Calculations with PBE in the unnamed plane-wave code are used to search 9 crystals of two elements for one with a density of 2.1 g/cm³, within 0.3 g/cm³. Only one candidate is calculated at a time. The mean atomic mass of each candidate is already known and is listed below.

```
candidate   structure  mean atomic mass (u)
IrF2           rutile                    77
NaCl        CsCl type                    29
SrCr        CsCl type                    70
KOs3         P6_3/mmc                   152
Au3Cl2          P-3m1                   132
Mg2Be          rutile                    19
Ru2C           P6/mmm                    71
Mg7Se           P-6m2                    31
HfBe3      Cu3Au type                    51
```

For crystals of two elements, earlier results indicate that the density is mostly higher where the mean atomic mass is higher. This trend is used in choosing the next candidate.

The search is begun with KOs3, for which 9.4 g/cm³ is obtained.

As the result is too high, HfBe3 is taken next, its mean atomic mass of 51 u being lower. The calculation gives 6.9 g/cm³.

This is too high, so a crystal with a lower mean atomic mass is taken next: Mg2Be, whose mean atomic mass is 19 u. It gives 1.5 g/cm³.

The linear estimate from the last two results is a mean atomic mass of about 23 u. Since NaCl, at 29 u, is the closest candidate remaining, it is calculated next, giving 2.3 g/cm³.

The search is concluded here, as this crystal gives the required value.